**Matching a set density for ZnO (zinc blende) by varying the pressure**

To find the pressure giving ZnO (zinc blende) a density of 5.769 g/cm³ (tolerance 0.010 g/cm³), a series of PBEsol calculations was carried out in VASP 6.6.1. Results can only be obtained for 0, 1.5, 3 and 6 GPa.

The first run, at 0 GPa, gives 5.706 g/cm³.

At this stage the result is too low. It is known that pressure raises the density, so the search moved to 3 GPa, which gave 5.820 g/cm³.

A linear estimate from the last two runs puts the target at roughly 1.7 GPa. The closest setting available is 1.5 GPa, and it gives 5.764 g/cm³.

This lies within the tolerance, so the search ends here.